The maximum atomic spin moment of FeNi3 (R-3m) should come to 2.465 μB, within 0.010 μB. The biaxial strain in the (0001) plane that achieves this is sought with PBEsol in VASP 6.6.1. Runs are possible only at -1.5, 0, +1.5 and +3 %.

A first calculation at -1.5 % returns 2.273 μB. Already at an end of the range, the first run gave a value that is too low. That leaves settings on one side only. Next is +1.5 %, which gives 2.462 μB. That is within the tolerance of the target, so the search ends.